From 9 crystals of space group P3m1, a crystal with a transverse speed of sound of 3.3 km/s, within 0.1 km/s, is to be found. Candidates are calculated singly with r2SCAN in the unnamed code.

For each candidate, the mean nearest-neighbour distance from previous calculations is shown in the table below.

| candidate | mean nearest-neighbour distance (Å) |
|---|---|
| MgSnN2 | 2.0449 |
| HfTiCN | 2.2024 |
| In3AsP2 | 2.5709 |
| MgHfN2 | 2.0750 |
| MgGeN2 | 1.8717 |
| MgSiN2 | 1.7782 |
| AuPdSnSb | 2.7701 |
| Al2BiAs | 2.5436 |
| Al3CoRh | 2.4568 |

Among crystals of space group P3m1, a larger mean nearest-neighbour distance has mostly been found together with a lower transverse speed of sound in earlier calculations, and the search is guided accordingly.

The search starts with MgGeN2, for which 4.3 km/s is obtained.

Too high. A larger mean nearest-neighbour distance is chosen next, that of MgHfN2 (2.0750 Å), which yields 3.1 km/s.

A straight line through the last two results puts the target at a mean nearest-neighbour distance of about 2.0411 Å. MgSnN2 comes nearest among those left (2.0449 Å) and gives 3.5 km/s.

For the target of 3.3 km/s, the search was concluded without a result. It is inferred from the computed values and the search rule that a mean nearest-neighbour distance between 2.0449 Å and 2.0750 Å would be needed. No untried candidate is found in that window. The closest computed value, 3.1 km/s, belongs to MgHfN2.